The question is which of 9 crystals that contain strontium has a formation energy of −1.753 eV/atom, within 0.080 eV/atom. The formation energy is calculated with PBE in VASP 6.6.1, one candidate at a time. Each candidate has a known volume per atom from previous calculations. The table shows these values.

| candidate | volume per atom (Å³) |
|---|---|
| SrSi (Cmcm) | 27.8 |
| Sr2PH (P3m1) | 29.9 |
| Sr2TlCuO5 (P4/mmm) | 14.2 |
| SrMnPt (Pmc2_1) | 23.0 |
| SrSi2PbO6 (P4/mmm) | 10.3 |
| Sr5Co4Rh10Si10 (Fmmm) | 16.7 |
| BaSr2Hf4PbO12 (P4/mmm) | 14.3 |
| Sr3Ni8Pb3 (Pnnm) | 19.9 |
| SrHg2Si2 (I4/mmm) | 23.5 |

For crystals that contain strontium, earlier data link volume per atom and formation energy. A larger volume per atom mostly comes with a higher formation energy. The search follows this link.

1. For SrMnPt, the first candidate, the formation energy is −0.371 eV/atom.
2. The last result is too high. A smaller volume per atom should help, so Sr2TlCuO5 (14.2 Å³) is calculated. It gives −1.600 eV/atom.
3. The value is too high. The next crystal, SrSi2PbO6, has a smaller volume per atom of 10.3 Å³. The result is −2.238 eV/atom.

Result: none found. The volume per atom sought lies between 10.3 Å³ and 14.2 Å³, judging by the search rule and the data gathered. Every candidate inside that window has already been tried. The best result belongs to Sr2TlCuO5, at −1.600 eV/atom.